Finding the pressure at which LaHO (Fddd) reaches a target volume per atom

Question: at which pressure does the volume per atom of LaHO (Fddd) reach 15.62 Å³, within 0.10 Å³? Calculations with PBE in the unnamed plane-wave code answer it. Runs are possible only at 0, 3, 6, 9 and 12 GPa.

We start at 6 GPa and get 16.47 Å³. With the value too high, the search turns to 9 GPa, because pressure lowers the volume per atom. The run gives 16.02 Å³. A linear estimate places the target at about 11.7 GPa. Since 12 GPa is the nearest available setting, the next run uses it and gives 15.62 Å³. The result is close enough to the target of 15.62 Å³. The search stops here.

In order of execution, the runs are as follows.

```
pressure (GPa)  volume per atom (Å³)
6                              16.47
9                              16.02
12                             15.62
```